Finding the share of Ga replaced by Al that gives Ga3In2SbAs4 (Cm) the wanted mean nearest-neighbour distance

We look for the share of Ga replaced by Al that gives Ga3In2SbAs4 (Cm) a mean nearest-neighbour distance of 2.5398 Å, within 0.0006 Å, using PBE calculations in CP2K. Keep in mind that calculations are possible at 0, 33.3, 66.7 and 100 % only.

A first calculation at 0 % yields 2.5532 Å. Since the starting setting was an extreme one and its result came out too high, the search can only move in one direction. Trying 33.3 % gives 2.5491 Å. Right direction, but not far enough yet. A run at 66.7 % gives 2.5444 Å. From a linear estimate based on the last two runs, the target lies near 99 %. The closest setting we can use is 100 %, giving 2.5402 Å. The target of 2.5398 Å is now met within the tolerance, and the search is complete.